The question here is at which strain along [110] under uniaxial stress the density of CoSi (P2_13) reaches 6.85 g/cm³, within 0.01 g/cm³. We answer it with PBEsol calculations in VASP. The set of settings that can be run is fixed to -4.5, -3, -1.5 and 0 %.

Running at −4.5 % first, we obtain 6.98 g/cm³. Running −3 % next gives 6.94 g/cm³. This setting was chosen because the value was too high and stretching a crystal usually lowers its density. A linear estimate from the last two runs suggests +0.4 %. The nearest setting on offer is 0 %, and it gives 6.85 g/cm³. That meets the target: at 0 %, the value is 6.85 g/cm³. The search took three runs.